Among 15 crystals that contain boron, the search looks for a density of 5.492 g/cm³, allowing 0.100 g/cm³. Each candidate is calculated separately with GFN1-xTB in tblite 0.8.0.

Candidates, with their mean atomic mass as already known:

```
candidate      structure  mean atomic mass (u)
B2PN                Pmm2                 16.65
B2AsP               P3m1                 31.88
AlB3P2N2          P2_1/m                 18.67
AlGa2BAs4             Pm                 59.62
AlGa3BAs5            R3m                 62.16
B2PN              Pmn2_1                 16.65
AlB3P2N2              Cm                 18.67
B5As2P3               C2                 29.68
BN              wurtzite                 12.41
B4P3N               Pmm2                 18.77
Al7BP8               R3m                 27.97
B7PN6              I-4m2                 13.62
B4AsP3                Cm                 26.39
B12Bi2SbAs3P6         Pm                 45.00
AlB5P6              Amm2                 22.24
```

The choice of the next candidate follows a trend from earlier results for crystals that contain boron: where the mean atomic mass is higher, the density is mostly higher as well.

The search starts with B2AsP, which gives 4.226 g/cm³.

Too low. A crystal with a higher mean atomic mass is chosen, B12Bi2SbAs3P6 (45.00 u), and gives 5.467 g/cm³.

This crystal is the one sought, and the search stops after two runs.